The biaxial strain in the (001) plane at which the volume per atom of HfNiSi2 (Pmn2_1) reaches 14.32 Å³, within 0.02 Å³, is sought here by calculations with PET-OMat-S in UPET. The settings considered here are restricted to 0, +0.75, +1.5 and +2.25 %.

The first run, at +2.25 %, yields 14.52 Å³. It is known that stretching a crystal usually gives it more volume. With the current value too high, the calculation was therefore repeated at +1.5 %, which yielded 14.42 Å³.

A straight line through the last two runs reaches the target at about +0.75 %. The nearest available setting, +0.75 %, gives 14.31 Å³. This lies within the tolerance, and the search was concluded after three runs.